**Finding the strain along [010] under uniaxial stress that gives ScGaB2N4 (Amm2) its target volume per atom**

Goal: find the strain along [010] under uniaxial stress at which the volume per atom of ScGaB2N4 (Amm2) reaches 9.100 Å³, within 0.004 Å³. We run PET-MAD-S 1.6 calculations in UPET. We can run the calculations only at -0.5, 0, +0.5 and +1 %.

We start at 0 % and get 9.044 Å³. So far the value is too low, and stretching a crystal usually gives it more volume. This points to +1 % as the next setting. It gives 9.098 Å³. This is within the tolerance, so the search stops here.